## Screening crystals that contain lithium by minimum direct gap

Among 11 crystals that contain lithium, we want one with a minimum direct gap of 1.4 eV, give or take 0.1 eV. The calculations use PBE+D3(BJ) in GPAW and treat one candidate per run. For every candidate, the mean atomic mass is known beforehand and given below.

| candidate | structure | mean atomic mass (u) |
|---|---|---|
| Li2P3 | C2/m | 21.4 |
| Li2NbPS6 | R3 | 33.0 |
| Li2Be2CS | P4mm | 12.7 |
| LiICl2 | R-3m | 51.2 |
| LiInSe2 | P3m1 | 69.9 |
| Li2Se | antifluorite | 31.0 |
| LiCl | rock salt | 21.2 |
| LiHf2CuSe5 | Cmcm | 91.4 |
| Li2O | Pn-3m | 10.0 |
| Li4HN | I4_1/a | 7.1 |
| NaLiNb2Br12 | Pc | 73.4 |

Earlier results for crystals that contain lithium show that those with a higher mean atomic mass mostly have a smaller minimum direct gap. This guides which candidate to try next. The search begins with LiCl, whose minimum direct gap is 6.7 eV. That is too high, so the next candidate has a higher mean atomic mass: LiHf2CuSe5, with 91.4 u. It gives 0.4 eV. Fitting a straight line to the last two results places the target at a mean atomic mass of about 80.3 u. NaLiNb2Br12, at 73.4 u, is the closest of those left, and its result is 1.4 eV. This is the crystal the search was looking for.